I wanted to find the biaxial strain in the (001) plane at which Zr3HfO8 (P-42m) has a minimum direct gap of 3.971 eV, give or take 0.030 eV, and used LDA in Quantum ESPRESSO to get there. Before these calculations, the geometries had already been relaxed with PBEsol. My runs are limited to -1, 0, +1 and +2 %, with nothing in between.

My first run was at 0 %, which gives 4.174 eV. That is too high, and one run doesn't tell me which way to go, so I made a second run at +2 %. It gives 3.727 eV.

A linear estimate from the last two runs gives roughly +0.9 %, so the next run was at +1 %, the closest I can do, with 3.951 eV. This is close enough to 3.971 eV, so no further runs were needed.